For SiO2 (P2_13), we look for the strain along [110] under uniaxial stress that gives a volume per atom of 15.91 Å³ within 0.05 Å³, using PBEsol calculations in VASP. The setup permits runs at -2.4, -1.2, 0, +1.2 and +2.4 %. No intermediate or further settings enter the calculation.

At +1.2 %, the first calculation yields 15.66 Å³. So far the value is too low. We know that stretching a crystal usually gives it more volume. The next run therefore uses +2.4 % and returns 15.90 Å³. The result meets the target of 15.91 Å³ within the tolerance, so the search stops here.